At which strain along [11-20] under uniaxial stress does the volume per atom of SiGe9 (R3m) reach 21.727 Å³, within 0.030 Å³? We answer this with a series of LDA calculations in CP2K 2026.2. Only the settings -2, -1, 0, +1 and +2 % were available for the calculations, and any answer must be drawn from them.

We begin at -2 %, which yields 21.305 Å³.

The value so far was too low. Because stretching a crystal usually gives it more volume, the next run used -1 %, which gave 21.444 Å³.

From the last two runs, a linear estimate puts the target at roughly +1.0 %. At +1 %, the closest setting available, the result is 21.715 Å³.

That is close enough to the target of 21.727 Å³, and the search is complete after three runs.